Finding the biaxial strain in the (001) plane that gives HfTi3O8 (P2) the wanted density

At which biaxial strain in the (001) plane does the density of HfTi3O8 (P2) reach 5.578 g/cm³, within 0.007 g/cm³? I answer this question with PBE calculations in VASP. I can only run the calculation at the following settings: 0, +0.75, +1.5 and +2.25 %.

The first run, at 0 %, gives 5.674 g/cm³.

My result is too high at this point. Since stretching a crystal usually lowers its density, the next setting should be +1.5 %. It gives 5.577 g/cm³.

This result lies within the tolerance of the target value, so no further run is needed.